## Searching crystals of space group R-3 for a target maximum lasting d-shell moment

The aim is to find, among 11 crystals of space group R-3, one whose maximum lasting d-shell moment is 1.7 μB to within 0.2 μB. Each candidate is calculated in turn with PBEsol+DMFT, using w2dynamics. The geometries come from an earlier relaxation with r2SCAN. DMFT describes the paramagnet at 600 K.

Below is the maximum instantaneous d-shell moment of each candidate, as found in earlier calculations.

```
candidate,max. instantaneous moment of a d shell (μB)
Ti3NiS6,1.5
PdPt3Se8,0.9
VNiO3,1.9
TiFeO3,3.8
MgTiSe3,1.4
La2MnGaO6,3.9
NiMoO3,1.8
NiAu5Sn6,0.9
Ni5AuSn6,1.0
CoPtH6,1.4
CoPtF6,2.9
```

For crystals of space group R-3, earlier calculations suggest that the maximum instantaneous d-shell moment and the maximum lasting d-shell moment tend to rise together: a larger maximum instantaneous d-shell moment mostly means a larger maximum lasting d-shell moment. That guides which candidate to try.

We start with Ti3NiS6, which gives a maximum lasting d-shell moment of 0.3 μB. That is too low, so a crystal with a larger maximum instantaneous d-shell moment is next: CoPtF6, whose maximum instantaneous d-shell moment is 2.9 μB. It gives 2.9 μB. The result is too high, so the next maximum instantaneous d-shell moment should be smaller. VNiO3 has 1.9 μB. It gives 1.8 μB. This crystal meets the requirement, which finishes the search after three runs.